### Tuning the lattice parameter a of Mg3ZnO4 (R-3m) by pressure

To find the pressure that brings the lattice parameter a of Mg3ZnO4 (R-3m) to 2.9437 Å (within 0.0020 Å), a series of PBEsol calculations was run in VASP. Runs are available only at 0, 3, 6 and 9 GPa.

Starting at 0 GPa yields 2.9915 Å.

Current result: too high. It is known that pressure usually shortens the lattice parameters. That points to 3 GPa, which gives 2.9743 Å.

Drawing a straight line through the last two results puts the target near 8.3 GPa. At 9 GPa, the nearest setting available, the result is 2.9435 Å.

That is within tolerance of the target, so the search stops here.